Finding a crystal with a chosen estimated Vickers hardness among crystals of four elements

We have 10 crystals of four elements and want one with an estimated Vickers hardness of 4.46 GPa, give or take 0.20 GPa. The estimated Vickers hardness is calculated with PET-OMat-S, using UPET, for one crystal at a time. From earlier calculations we already know the formation energy of every candidate. These values are collected in the following table.

| candidate | structure | formation energy (eV/atom) |
|---|---|---|
| AlGa6Sb4As3 | R3m | −0.1993 |
| Si8Ge2SnC | Cm | 0.1947 |
| AlInB2Sb4 | Cm | 0.3721 |
| AlGa2SbP2 | I-4m2 | −0.3378 |
| AlGa2InSb4 | Pmm2 | −0.1247 |
| AlGa4In3As8 | Pm | −0.2978 |
| In2BSb2As | I-4m2 | 0.1818 |
| Ga3In4AsP6 | Cm | −0.2886 |
| Al4Ga4AsN7 | Cm | −0.7476 |
| Al2Ga2InP5 | I-4m2 | −0.4523 |

The search is guided by a trend seen in earlier results for crystals of four elements, where a higher formation energy mostly goes with a lower estimated Vickers hardness.

The search starts at Al2Ga2InP5, and the estimated Vickers hardness we obtain is 6.59 GPa.

To bring the result down, we pick a crystal with a higher formation energy, namely AlGa6Sb4As3 at −0.1993 eV/atom. The calculation gives 4.57 GPa.

So this crystal fits the target within the tolerance, and we stop here.